## Share of Br replaced by Cl needed for a given maximum zone-centre vibration frequency in CaBr2 (Pnnm)

We search for the share of Br replaced by Cl that brings the maximum zone-centre vibration frequency of CaBr2 (Pnnm) to 250 cm⁻¹. The tolerance is 2 cm⁻¹. All runs use PBEsol in VASP. The settings available for runs are 0, 25, 50, 75 and 100 %, and no others.

The first run, at 25 %, gives 223 cm⁻¹. The value is below the target. The direction is not yet known, so a second run follows at 0 %. It gives 212 cm⁻¹. A straight line through the two latest points suggests 86 %. Running at 75 %, as close as the settings allow, gives 238 cm⁻¹. The direction was right, the step too short. So we continue to 100 %. The result is 249 cm⁻¹. This is close enough to the target of 250 cm⁻¹. The search is complete.